The question here is which of the 10 crystals of four elements comes to an effective hole mass of 0.32 mₑ, to within 0.05 mₑ. Calculations are done one candidate at a time, with SCAN in VASP. For each candidate, the minimum direct gap is already known from earlier calculations and is given here.

| candidate | minimum direct gap (eV) |
|---|---|
| ZrAl2PbO6 (R32) | 3.133 |
| Al2GaInO6 (P-3m1) | 3.515 |
| YScAl2N4 (P4/mmm) | 0.840 |
| Na6SbAsO8 (P23) | 3.207 |
| Rb2AgBiCl6 (Fm-3m) | 3.006 |
| SrTaNO2 (P4mm) | 1.869 |
| Na2Be2SbAs (P-6m2) | 1.408 |
| CsLuCdS3 (Cmcm) | 3.230 |
| SrTiAl2O6 (I-42m) | 1.926 |
| Ga5SbAs2P2 (Imm2) | 0.661 |

Earlier results for crystals of four elements show that those with a larger minimum direct gap mostly have a larger effective hole mass, and this guided the choice of candidates.

First candidate: Rb2AgBiCl6, 0.40 mₑ. Too high. Moving to a smaller minimum direct gap, the search takes SrTiAl2O6, at 1.926 eV, which returns 1.04 mₑ. The result for SrTiAl2O6 moved away from the target, against the rule of thumb, so minimum direct gap does not decide the matter on its own. The search continues. To bring the value down, a candidate with a smaller minimum direct gap is needed. Na2Be2SbAs, whose minimum direct gap is 1.408 eV, gives 0.31 mₑ. That matches 0.32 mₑ closely enough, so the search stops after three runs.